Here the task is to pick, out of 11 films with (100) faces, one whose ionisation energy is 9.7 eV, within 0.2 eV. Each candidate is run separately with LDA in Quantum ESPRESSO. The crystal structures had been relaxed with r2SCAN before these calculations. From earlier calculations, the band gap of each candidate is already known:

| candidate | crystal structure | film | band gap (eV) |
|---|---|---|---|
| HfO2(100) | Pca2_1 | 10.4 Å | 4.123 |
| V2O5(100) | Pmmn | 5.3 Å | 2.458 |
| SiGe(100) | Ama2 | 7.8 Å, H-capped | 1.067 |
| GaB2N3(100) | Imm2 | 8.2 Å | 2.053 |
| NaBF4(100) | Cmcm | 6.8 Å | 7.825 |
| Cd2TeSe(100) | P4/nmm | 8.3 Å | 0.805 |
| SiC(100) | C2/m | 19.9 Å | 0.524 |
| CsCSN(100) | Pnma | 15.9 Å | 4.038 |
| PbHBrO(100) | Pnma | 10.9 Å | 2.679 |
| Sc3InN4(100) | I4/mmm | 4.5 Å | 1.305 |
| SiO2(100) | C222_1 | 13.0 Å | 2.016 |

Going by earlier results for films with (100) faces, those with a larger band gap mostly have a higher ionisation energy. This guides which one to try. A first run on SiC(100) yields 4.3 eV. That is too low, so a crystal with a larger band gap comes next: NaBF4(100), whose band gap is 7.825 eV. It gives 9.7 eV. With that, the search is over, since this crystal meets the target within tolerance.